# Finding the biaxial strain in the (0001) plane that brings Li2NbBiO6 (R-3) to a chosen volume per atom

At which biaxial strain in the (0001) plane does the volume per atom of Li2NbBiO6 (R-3) reach 11.64 Å³, within 0.01 Å³? Calculations with PBE in Quantum ESPRESSO answer this. Only the settings -1, -0.5, 0, +0.5 and +1 % are available for calculation.

At 0 %, the calculation returns 11.57 Å³. The value so far is too low. Since stretching a crystal usually gives it more volume, the next run moves to +1 %, which gives 11.70 Å³. A linear estimate from the last two results points to about +0.54 %. We run the closest setting, +0.5 %, and get 11.64 Å³. The value falls inside the tolerance around the target, which ends the search after three runs.